SIESTA 5.4.2 calculations with PBEsol guide the search. The target is a mean nearest-neighbour distance of 2.1134 Å for Sr2TiSnO6 (P4/mmm), within 0.0008 Å. We vary the shear strain between [110] and [001]. The runs exist for 0, +2.25, +4.5 and +6.75 %, and for no other settings.

The first run, at 0 %, gives 2.1297 Å.

The first run used a setting at one end of the range and gave a value that is too high. Only settings on one side remain. The next run therefore uses +4.5 %, which gives 2.1193 Å.

The last two runs give a linear estimate of about +7.1 %. We choose +6.75 %, the closest setting, and find 2.1131 Å.

This lies within the tolerance of the target, so the search ends.